The goal is a density of states near the Fermi level of 0.331 states/eV per atom, within 0.030 states/eV per atom. We test 11 crystals of two elements one by one, using WC+SOC in FLEUR. Structural relaxation was done separately, with PBEsol.

For each candidate, the known mean atomic mass is given below.

| candidate | structure | mean atomic mass (u) |
|---|---|---|
| SrPd5 | P6/mmm | 103.29 |
| PdTe2 | CdI2 type | 120.54 |
| NiSi | Pmmn | 43.39 |
| CoAs | NiAs type | 66.93 |
| Ni3Sb | P6_3/mmc | 74.46 |
| TiAs | NiAs type | 61.39 |
| PdSi | Pmmn | 67.25 |
| AlB2 | P6/mmm | 16.20 |
| LaHg | CsCl type | 169.75 |
| TaSi2 | I4/mmm | 79.04 |
| RhRu | P-3m1 | 101.99 |

Among crystals of two elements, those with a higher mean atomic mass mostly have a higher density of states near the Fermi level, according to earlier results. The search uses this trend.

The search begins with LaHg, which gives 1.352 states/eV per atom. Too high, so a crystal with a lower mean atomic mass is tried: TiAs, at 61.39 u, which gives 0.823 states/eV per atom. This is too high, so a crystal with a lower mean atomic mass is next: AlB2, with 16.20 u. It gives 0.124 states/eV per atom. A linear estimate from the last two results points to a mean atomic mass near 29.58 u. The closest remaining candidate is NiSi (43.39 u). Its result is 0.276 states/eV per atom. We report a negative result. Based on the data and the selection rule, the sought crystal should have a mean atomic mass from 43.39 u to 61.39 u. The remaining candidates all lie outside this interval. NiSi came closest, with 0.276 states/eV per atom.